This section seeks the pressure at which Si5Ge (Imm2) attains a volume per atom of 19.4 Å³, to within 0.1 Å³, using PBEsol as implemented in GPAW. Calculations are available only at 0, 2, 4, 6 and 8 GPa, so the answer can be given only in terms of these settings.

Starting at 2 GPa, the first run returns 20.1 Å³.

It is established that pressure lowers the volume per atom. As the value found up to this point is too high, the search continued at 6 GPa, where the calculation gave 19.4 Å³.

This lies within the tolerance of the target, and the search therefore ends here.